## Finding the biaxial strain in the (001) plane that gives PbTiO3 (I4/m) a chosen density

The task is to find the biaxial strain in the (001) plane at which the density of PbTiO3 (I4/m) reaches 6.71 g/cm³, within 0.01 g/cm³. We answer this with PET-MAD-S 1.6 calculations in UPET. Only the settings 0, +0.75, +1.5 and +2.25 % can be used for runs.

A first run at 0 % yields 6.86 g/cm³.

The next run uses +1.5 %. It was chosen because the value so far is too high and because stretching a crystal usually lowers its density. The result is 6.71 g/cm³.

Since this is close enough to 6.71 g/cm³, within the tolerance, no further runs are needed. The search took two runs in total.